## Target volume per atom of ZrTiSi4 (F222): scan over strain along [001] under uniaxial stress

The task was to find the strain along [001] under uniaxial stress at which the volume per atom of ZrTiSi4 (F222) reached 15.59 Å³, within 0.01 Å³. This was answered with calculations using PET-MAD-S 1.6 in UPET 0.3.1. Runs were limited to 0, +1, +2 and +3 %, and the answer was sought among these settings only.

The search began with a run at 0 % and a result of 15.34 Å³.

The value at that point was too low. Since stretching a crystal usually gives it more volume, the next run used +1 %, which gave 15.42 Å³.

Drawing a straight line through the last two results gave about +3.1 % for the target. The run at +3 %, the nearest possible setting, gave 15.60 Å³.

With this result inside the tolerance, the search was complete after three runs.